We look for a crystal among 9 films that contain magnesium whose surface energy is 1.92 J/m², to within 0.06 J/m². Each candidate is calculated separately with PBE, using VASP 6.6.1.

We begin from values obtained in earlier calculations. The mean nearest-neighbour distance of each candidate is shown below.

```
candidate       crystal structure    film  mean nearest-neighbour distance (Å)
Mg3ZnO4(11-20)               R-3m   7.6 Å                               2.0509
Mg2ZnO3(100)                 C2/m  12.8 Å                               2.1221
NaMgAs(001)                P4/nmm   7.2 Å                               2.9016
BaSrMg2(010)                   Cm   6.1 Å                               3.3058
MgSiSb2(010)               Pna2_1   4.5 Å                               2.5885
Mg4ZnPd(100)                 C2/m  10.0 Å                               2.7746
Mg2SiSnN4(100)                I-4  11.8 Å                               1.8772
Mg2ZnCdO4(110)               P4mm   6.6 Å                               2.1015
MgBe3O4(010)                   Cm   5.7 Å                               1.6179
```

Among films that contain magnesium, a larger mean nearest-neighbour distance mostly goes with a lower surface energy, as earlier results show. We use this to choose which candidate to calculate.

The first candidate is Mg2ZnO3(100). Its surface energy comes out as 0.75 J/m². The result is below the target. We therefore choose a candidate with a smaller mean nearest-neighbour distance, namely Mg2SiSnN4(100) (1.8772 Å), and obtain 2.77 J/m². A straight line through the last two results puts the target at a mean nearest-neighbour distance of about 1.9803 Å. Of the remaining candidates, Mg3ZnO4(11-20) (2.0509 Å) comes nearest. It gives 1.95 J/m². Hence this crystal is the one we set out to find, and the search ends.